I looked for the biaxial strain in the (001) plane at which AlCl3 (C2/m) has a volume per atom of 21.55 Å³, within 0.08 Å³. The runs used PBE+D3(BJ) in VASP 6.6.1. We can only run it at -2, -1, 0, +1 and +2 %.

I started at 0 %. That gave 22.37 Å³. The value so far is too high. We know that stretching a crystal usually gives it more volume. So I tried -2 % next. It gives 21.59 Å³. This lies within the tolerance of the target. The search took two runs.